# Identification of a crystal with the required elastic constant C12 among crystals with the zinc-blende structure

The elastic constant C12 is calculated with vdW-DF-cx in SIESTA for one candidate at a time, until one of 13 crystals with the zinc-blende structure gives 60 GPa within 4 GPa. The mean nearest-neighbour distance of each candidate is known from earlier calculations and is listed below.

| candidate | mean nearest-neighbour distance (Å) |
|---|---|
| SiC | 1.901 |
| GaAs | 2.485 |
| TaGe | 2.509 |
| SiGe | 2.425 |
| CdSe | 2.636 |
| ZnO | 1.986 |
| InP | 2.569 |
| HgSe | 2.648 |
| GeSn | 2.679 |
| SnC | 2.206 |
| GePb | 2.771 |
| InAs | 2.663 |
| ZnSe | 2.446 |

For crystals with the zinc-blende structure, earlier calculations indicate that the elastic constant C12 is mostly lower where the mean nearest-neighbour distance is larger. Candidates are selected with this in mind.

The search starts with ZnO, for which 155 GPa is obtained.

The result is too high. InAs, whose mean nearest-neighbour distance is larger at 2.663 Å, follows and gives 43 GPa.

The linear estimate based on the last two results is a mean nearest-neighbour distance of 2.560 Å. InP, with 2.569 Å, is the closest candidate left, and 51 GPa is obtained.

A linear estimate from the last two results places the target near a mean nearest-neighbour distance of 2.463 Å. The closest remaining candidate, ZnSe at 2.446 Å, yields 60 GPa.

The search among the crystals ends here, since this one fulfils the condition.